This search asks which of 11 crystals of space group I-4 that contain tellurium reaches a Debye temperature of 155 K, with a tolerance of 3 K. The calculations use PBEsol in VASP and treat the candidates one by one. Before we start, it helps to look at what earlier calculations tell us. The following table gives the volume per atom for each candidate.

\begin{tabular}{lr}
\hline
candidate & volume per atom (Å³) \\
\hline
LiIn2AgTe4 & 32.7 \\
In2HgTe4 & 34.5 \\
GaInAg2Te4 & 31.4 \\
Al2HgTe4 & 31.7 \\
Ga2HgTe4 & 31.3 \\
MgCd2HgTe4 & 34.1 \\
BeTeO4 & 14.9 \\
InTlTeS4 & 25.9 \\
CaIn2Te4 & 34.7 \\
Al2CdTe4 & 31.7 \\
Al2CuAgTe4 & 28.4 \\
\hline
\end{tabular}

For crystals of space group I-4 that contain tellurium, earlier results suggest that a larger volume per atom usually goes together with a lower Debye temperature. This gives us a useful hint about which candidate to try next. The first candidate is In2HgTe4, and the calculation gives a Debye temperature of 151 K. The result is too low. Following our rule, we turn to LiIn2AgTe4, which has a smaller volume per atom of 32.7 Å³, and obtain 156 K. This crystal therefore meets the target of 155 K within the tolerance, and the search stops after two runs.